Sought: the share of Ga replaced by Al that brings the band gap of GaInN2 (P3m1) to 0.701 eV, within 0.030 eV. Each run uses PBE in VASP 6.6.1. The available settings are 0, 33.3, 66.7 and 100 %. No other setting can be run.

A first run at 100 % yields 0.875 eV. The search began at the limit of the available settings, and the result there was too high. With only one direction left open, the next run took 66.7 % and returned 0.695 eV. This is within the tolerance. The search is complete after two runs.